Our target is a longitudinal speed of sound of 6.065 km/s, within 0.100 km/s, among 13 crystals that contain titanium. Candidates are calculated one at a time with SevenNet-l3i5 in SevenNet.

The table below gives the mean atomic mass of each candidate, which is known beforehand.

```
candidate       structure  mean atomic mass (u)
Ti2Ni        antifluorite                 51.48
La2TiSnO6             R-3                 54.04
BaSrTi2S6          P4/mmm                 51.30
HfTiN2               C2/m                 63.59
ZrTiSi3Ge              C2                 49.33
TiNb2CN2            P-6m2                 45.62
TiAlN2              P-4m2                 25.72
TiAl9Ni2Pt3            R3                 66.22
TiO2               P6_222                 26.62
TiMoSi2            Pmn2_1                 50.00
HfTi2SiO8            Pmmm                 35.86
TiFe2BiO6              R3                 46.45
ZrHfTiGeO8             P2                 43.18
```

Earlier work on crystals that contain titanium shows that their mean atomic mass and longitudinal speed of sound mostly move in opposite directions: a higher mean atomic mass tends to mean a lower longitudinal speed of sound. This informs our choice. The first candidate is TiAl9Ni2Pt3, with a longitudinal speed of sound of 4.977 km/s. To bring the result up, we pick a crystal with a lower mean atomic mass, namely La2TiSnO6 (54.04 u), and obtain 4.702 km/s. The rule of thumb fails for La2TiSnO6, whose result moved away from the target. The mean atomic mass is clearly not all that counts, but we keep going. To bring the result up, we pick a crystal with a lower mean atomic mass, namely ZrHfTiGeO8 (43.18 u), and obtain 6.505 km/s. A straight line through the last two results puts the target at a mean atomic mass of about 45.83 u. Of the candidates left, TiNb2CN2 comes nearest, with 45.62 u, and it gives 7.497 km/s. TiNb2CN2 does not follow the rule of thumb: its result lies further from the target, so the mean atomic mass is not the whole story. The search continues. Since the value is too high, the next candidate should have a higher mean atomic mass. We chose Ti2Ni, with 51.48 u, and found 4.434 km/s. Following a straight line through the previous two results, the target lies at a mean atomic mass of about 48.36 u. We therefore take ZrTiSi3Ge, whose mean atomic mass of 49.33 u is closest among the rest, and obtain 6.149 km/s. That result lies within the tolerance, which makes this crystal the one sought. The search took six runs in total.